AlGaIn2N4 (Cm): finding the biaxial strain in the (001) plane that gives the wanted density

Here we look for a biaxial strain in the (001) plane that brings the density of AlGaIn2N4 (Cm) to 5.75 g/cm³. The tolerance is 0.01 g/cm³. The runs use SevenNet-l3i5 in SevenNet. Only a fixed set of settings can be run: -1, 0, +1 and +2 %.

At 0 %, the first run gives 5.89 g/cm³.

The last value was too high. Since stretching a crystal usually lowers its density, the right move is toward +2 %. The result there is 5.76 g/cm³. That is within the tolerance, so the search stops here.